There are 13 crystals that contain calcium to choose from. The aim is a volume per atom of 13.970 Å³, within 0.600 Å³. Candidates are calculated one after the other with PET-MAD-S 1.6+D3(BJ) in UPET.

The mean atomic mass of all candidates is already available. It is listed below.

| candidate | structure | mean atomic mass (u) |
|---|---|---|
| CsRb4Ca2As3 | I4/mmm | 77.97 |
| BaSrCa2N2Cl2 | R3m | 50.50 |
| CaAgP | P-62m | 59.64 |
| CaHfS3 | R32 | 62.95 |
| CaF2 | Pmc2_1 | 26.02 |
| Ca2Mg4Bi3Sb | Cm | 92.61 |
| CaMgZn4As4 | P2/m | 62.56 |
| CaCu2O2 | I4_1/amd | 39.83 |
| CaF2 | fluorite | 26.02 |
| Ca4CI4 | I4/mmm | 75.55 |
| Ca2Mg4Bi3P | Cm | 83.53 |
| Ca2H2BrCl | P4mm | 32.92 |
| Rb2CaH2Cl2 | P4/mmm | 40.56 |

Among crystals that contain calcium, a higher mean atomic mass mostly goes with a larger volume per atom. Earlier results show this. We use it to choose the next candidate.

1. The search begins with CaHfS3, which gives 23.074 Å³.
2. This is above the target. A lower mean atomic mass should help. Ca2H2BrCl has a mean atomic mass of 32.92 u, and its result is 17.862 Å³.
3. The value is too high. We therefore choose a crystal with a lower mean atomic mass. That crystal is CaF2 (Pmc2_1), with 26.02 u. It gives 13.923 Å³.

This value is close enough to 13.970 Å³. The search is complete after three runs.